**The volume per atom of Cd4PTe2Br (Pmm2) as a function of strain along [100] under uniaxial stress**

Target: a volume per atom of 32.211 Å³ for Cd4PTe2Br (Pmm2), within 0.007 Å³. Setting: strain along [100] under uniaxial stress. Method: PET-OMat-S+D3(BJ) in UPET 0.3.1. Calculations are available only at 0, +0.8, +1.6 and +2.4 %.

A first run at +0.8 % yields 32.275 Å³.

The current result is too high. It is known that stretching a crystal usually gives it more volume. The search therefore moves to 0 %, which gives 32.214 Å³. This is within the tolerance of the target, so the search stops.